For VB2 (P6/mmm), the share of V replaced by Nb that gives a lattice parameter c of 3.283 Å, within 0.010 Å, is sought with PBEsol calculations in GPAW 26.7.0. Available settings for runs: 0, 33.3, 66.7 and 100 %, and none in between.

A first calculation at 33.3 % yields 3.117 Å. This is below the target. To find the direction, a second run follows at 100 %, giving 3.284 Å. That meets the target of 3.283 Å within tolerance. The search stops here, after two runs.